**Target formation energy: a search among crystals of four elements**

Which of the 13 crystals of four elements has a formation energy of -1.653 eV/atom, to within 0.080 eV/atom? The formation energy is calculated for one candidate at a time with SevenNet-0 in SevenNet 0.13.0. Below, the candidates are listed together with their mean atomic mass, which is known beforehand.

| candidate | structure | mean atomic mass (u) |
|---|---|---|
| SrCaIr3O8 | R3m | 64 |
| BaZrAl2Se6 | I-42m | 76 |
| Ca6GeSnO2 | Fm-3m | 46 |
| NaNb2HO6 | R3 | 31 |
| Li3LaBiP | P3m1 | 67 |
| Cd8Te3Se3S2 | Pmm2 | 99 |
| AlBSbAs | Pm | 59 |
| HfTiIn2Si2 | P-3m1 | 85 |
| LaY2ScO6 | R3 | 46 |
| Ge4TeSeS2 | Pmmm | 70 |
| Nb4BCO2 | P-3m1 | 53 |
| PtRuSiGe | Pmn2_1 | 99 |
| Zn2InAgS4 | I-42m | 60 |

The choice of candidate is guided by earlier results for crystals of four elements: in these, the mean atomic mass and formation energy mostly rise together, so a higher mean atomic mass points to a higher formation energy.

The search starts with Ge4TeSeS2. Its formation energy comes out at -0.102 eV/atom.

Too high. The next choice is NaNb2HO6, whose mean atomic mass of 31 u is lower, and it yields -2.080 eV/atom.

As the value falls short of the target, a crystal with a higher mean atomic mass is chosen next. This is Ca6GeSnO2, at 46 u, and the result is -1.633 eV/atom.

This crystal meets the target of -1.653 eV/atom, which concludes the search after three runs.